Which of 14 crystals of space group C2/m has a Fermi velocity of 2.170 ×10⁵ m/s, within 0.200 ×10⁵ m/s? The Fermi velocity is calculated with PBEsol in VASP, one candidate at a time.

We start from earlier calculations of the volume per atom. The table gives it for every candidate.

```json
[
  {"candidate": "FeCo2Pd", "volume per atom (Å³)": 12.015},
  {"candidate": "Co2CuRu", "volume per atom (Å³)": 11.398},
  {"candidate": "Co2PdPt", "volume per atom (Å³)": 12.894},
  {"candidate": "GaIn", "volume per atom (Å³)": 22.199},
  {"candidate": "Co2PtIr", "volume per atom (Å³)": 12.795},
  {"candidate": "MnCoNi2", "volume per atom (Å³)": 10.729},
  {"candidate": "FeCo2Ni", "volume per atom (Å³)": 10.694},
  {"candidate": "Cu2AgPt", "volume per atom (Å³)": 13.827},
  {"candidate": "FeCo2Pt", "volume per atom (Å³)": 12.243},
  {"candidate": "CoSi", "volume per atom (Å³)": 10.601},
  {"candidate": "WN", "volume per atom (Å³)": 10.734},
  {"candidate": "CoIr", "volume per atom (Å³)": 12.199},
  {"candidate": "Co2NiPt", "volume per atom (Å³)": 11.740},
  {"candidate": "Al3Ni", "volume per atom (Å³)": 13.923}
]
```

The choice is guided by earlier results. For crystals of space group C2/m, a larger volume per atom mostly means a higher Fermi velocity.

1. For the first candidate, WN, the Fermi velocity is 5.836 ×10⁵ m/s.
2. Since the result is too high, the next choice is FeCo2Ni, with a smaller volume per atom of 10.694 Å³. The calculation gives 2.595 ×10⁵ m/s.
3. Too high. Next comes CoSi, whose volume per atom is smaller at 10.601 Å³. Its result is 2.287 ×10⁵ m/s.

Its result lies within the tolerance of the target value, 2.170 ×10⁵ m/s. This crystal is the one sought.